The question here is which of 14 crystals of space group R3 has a minimum direct gap of 3.573 eV, within 0.100 eV. The minimum direct gap is calculated one candidate at a time with PW91 in FLEUR MaX-R8.1. Structural relaxation had been done separately, with PBE, prior to the calculations reported here. Each candidate's mean atomic mass, which is known beforehand, is given below.

```json
[
  {"candidate": "Li2TaNbO6", "mean atomic mass (u)": 38},
  {"candidate": "Al3BiO6", "mean atomic mass (u)": 39},
  {"candidate": "Sc3InO6", "mean atomic mass (u)": 35},
  {"candidate": "AlGa3O6", "mean atomic mass (u)": 33},
  {"candidate": "Mg2SiSnO6", "mean atomic mass (u)": 29},
  {"candidate": "Al3GaO6", "mean atomic mass (u)": 25},
  {"candidate": "ScIn3O6", "mean atomic mass (u)": 49},
  {"candidate": "Mg2SiGeO6", "mean atomic mass (u)": 25},
  {"candidate": "LaSc3O6", "mean atomic mass (u)": 37},
  {"candidate": "Sc3AlO6", "mean atomic mass (u)": 26},
  {"candidate": "Mg2HfGeO6", "mean atomic mass (u)": 40},
  {"candidate": "Mg2TiGeO6", "mean atomic mass (u)": 27},
  {"candidate": "AlGaIn2O6", "mean atomic mass (u)": 42},
  {"candidate": "ScAl3O6", "mean atomic mass (u)": 22}
]
```

Among crystals of space group R3, a higher mean atomic mass has mostly gone together with a smaller minimum direct gap in earlier results. The search uses this as a guide. Starting with Sc3AlO6, we obtain a minimum direct gap of 4.409 eV. That is above the target, so we choose AlGa3O6, whose mean atomic mass of 33 u is higher. It gives 3.220 eV. From a linear estimate through the last two results, the target lies near a mean atomic mass of 31 u. The closest remaining candidate is Mg2SiSnO6, at 29 u, which gives 3.505 eV. It matches the target of 3.573 eV within the tolerance, and the search stops after three runs.